Tuning the mean nearest-neighbour distance of NiSe (NiAs type) through the pressure

Calculations with r2SCAN in VASP 6.6.1 are used to find the pressure at which NiSe (NiAs type) has a mean nearest-neighbour distance of 2.44 Å, to within 0.01 Å. At settings other than 0, 2.5, 5 and 7.5 GPa, no runs could be done.

Starting at 0 GPa gives a value of 2.49 Å. Up to this point the value was too high. It is known that pressure usually brings the atoms closer together, so the search moved to 5 GPa and obtained 2.46 Å. A linear estimate from the last two runs puts the target at about 8.3 GPa, so the next run is at 7.5 GPa, the nearest setting available. It gives 2.44 Å. This is within the tolerance, so the search ended after three runs.